Target electronic permittivity among crystals that contain iodine

The aim is to find, among 11 crystals that contain iodine, a crystal whose electronic permittivity is 4.07 within 0.10. Each candidate is calculated in turn with PBEsol in Quantum ESPRESSO.

The minimum direct gap of each candidate is known from earlier calculations. The values are listed below.

| candidate | minimum direct gap (eV) |
|---|---|
| KI (rock salt) | 3.890 |
| KTlI2 (P-3m1) | 2.792 |
| Na3LiI4 (P-43m) | 3.791 |
| SrLi4Se2I2 (P4/mmm) | 2.005 |
| Ba2IClF2 (P4mm) | 4.344 |
| Ca2SbI (P3m1) | 1.879 |
| CaMgAsI (Pmm2) | 1.317 |
| NaI (CsCl type) | 2.657 |
| RbI (rock salt) | 3.793 |
| CaIF (P4/nmm) | 4.158 |
| KIF4 (I4/mcm) | 2.889 |

Earlier results are available for crystals that contain iodine. They show that the electronic permittivity mostly falls as the minimum direct gap rises, so a larger minimum direct gap points to a lower electronic permittivity. This guides the selection.

1. Candidate 1 is CaMgAsI. Its electronic permittivity is 5.51.
2. Since the value is too high, NaI is taken next for its larger minimum direct gap of 2.657 eV. The result is 3.85.
3. The result is below the target. A smaller minimum direct gap is chosen next: SrLi4Se2I2, with 2.005 eV, which gives 4.10.

The crystal therefore meets the target. No further candidates were examined.